Finding the biaxial strain in the (0001) plane that gives WMoSe4 (P-6m2) the wanted band gap

For WMoSe4 (P-6m2), we search for the biaxial strain in the (0001) plane that gives a band gap of 0.869 eV within 0.007 eV, calculating each setting with rev-vdW-DF2 in CP2K. Keep in mind that calculations are available only at -0.8, 0, +0.8 and +1.6 %, so the answer has to be one of these settings.

A first run at 0 % gives 0.895 eV. The value is above the target. With only one point we cannot yet tell the direction, so we try +1.6 %, which gives 0.787 eV. We now know the target lies between 0 % and +1.6 %. Trying +0.8 % in that interval, we find 0.871 eV. That is close enough to the target of 0.869 eV, and the search ends after three runs.